Here, HSE06@PBE calculations in GPAW 26.7.0 locate the number of layers that gives GaInSe2 (C2/m) a minimum direct gap of 1.716 eV to within 0.030 eV. The geometries rest on a prior relaxation with PBE+D3(BJ), a different method from the one used for the values. Runs are possible at 1, 2, 3 and 4 layers only.

Starting at 3 layers, the calculation gives 1.574 eV.

Too low so far. Since one run cannot show the direction, the search tries 4 layers next, which gives 1.519 eV.

That step led away from the target, so the search turns to 2 layers and obtains 1.720 eV.

With this result inside the tolerance, the search concludes after three runs.